Goal of this workflow: among 12 crystals of three elements, find one whose Debye temperature is within 20.0 K of 435.3 K. The candidates are calculated one at a time in UPET at the PET-OMat-S level.

From earlier calculations, the volume per atom of every candidate is already known:

| candidate | structure | volume per atom (Å³) |
|---|---|---|
| Hf2SiN3 | C2/m | 10.592 |
| TaNb5N6 | P-62m | 10.900 |
| Nb3MoN4 | Pmm2 | 10.855 |
| In3As2N | I-4m2 | 24.360 |
| ScVW | Imma | 17.749 |
| Mn2FeNi | P4/mmm | 10.847 |
| KNiO2 | I-42d | 15.300 |
| Y4InN5 | R-3m | 14.373 |
| HfNiSi4 | R-3m | 15.675 |
| Al3CuIr | P3m1 | 15.547 |
| Rb3GaP2 | C2/c | 42.353 |
| Zr2TaN3 | I4/mmm | 11.665 |

For crystals of three elements, earlier calculations suggest that as volume per atom rises, Debye temperature tends to fall. The choice of the next candidate follows this trend.

1. First up is Y4InN5. The calculation gives a Debye temperature of 534.3 K.
2. The result is above the target. Next is ScVW, whose volume per atom is larger at 17.749 Å³, and it comes out at 233.4 K.
3. Going by a straight line through the last two points, the target should sit at a volume per atom of about 15.484 Å³. The best match still available is Al3CuIr, with 15.547 Å³. Its result is 424.7 K.

This crystal meets the target within the tolerance. The search took three runs in total.